Which of 11 crystals of space group Fm-3m has a volume per atom of 32.04 Å³, within 0.90 Å³? The volume per atom is calculated with r2SCAN in GPAW, one candidate at a time. The known mean atomic mass of the candidates is as follows.

```
candidate   mean atomic mass (u)
ZrZn3                       71.8
SrTi2PbO6                   48.7
Sr2VInO6                    43.7
Cs3YBr6                     96.7
SrSn2PbO6                   62.8
Na3Au                       66.5
Rb3ScCl6                    51.4
LuAl2BiO6                   53.4
Cs2PbCl6                    76.2
Cs2YAgCl6                   67.5
Cs2NaBiCl6                  71.0
```

Since earlier results for crystals of space group Fm-3m mostly pair a higher mean atomic mass with a larger volume per atom, the candidates are chosen accordingly. We start with Cs2YAgCl6, which gives 30.72 Å³. Below the target, the search moves to a higher mean atomic mass and takes Cs2NaBiCl6 (71.0 u). This gives 32.10 Å³. The crystal matches the target value 32.04 Å³ within the tolerance, which ends the search.